Finding the share of Zr replaced by Ti at which Zr (fcc) reaches a set density of states near the Fermi level

The density of states near the Fermi level of Zr (fcc) should reach 1.61 states/eV per atom within 0.01 states/eV per atom. The share of Zr replaced by Ti is varied to find the point. Method: PBEsol, program: CP2K 2026.2. Calculations can be done for 0, 25, 50, 75 and 100 % and for no other settings.

Starting point: 25 %. Result: 1.50 states/eV per atom. This is too low. One run does not show which way to go, so a second run is made at 50 %. It gives 1.57 states/eV per atom. The last two points on a straight line give about 64 % for the target. The run goes to 75 %, the nearest option, and gives 1.58 states/eV per atom. Right direction, too short a step. Next: 100 %. Result: 1.61 states/eV per atom. The target was 1.61 states/eV per atom. This result is within the tolerance. No further runs are needed.